Using PBE in CP2K, we search for the share of Si replaced by Ge that gives Si (diamond) a density of 4.4 g/cm³, within a tolerance of 0.1 g/cm³. In this set of calculations, runs are possible at 0, 12.5, 50, 75 and 100 % and nowhere in between.

At 100 %, the first result is 5.0 g/cm³.

We started at the edge of the range and landed too high. From here the search can only go one way, so we try 75 %. This gives 4.4 g/cm³.

This lands close enough to 4.4 g/cm³, and we stop.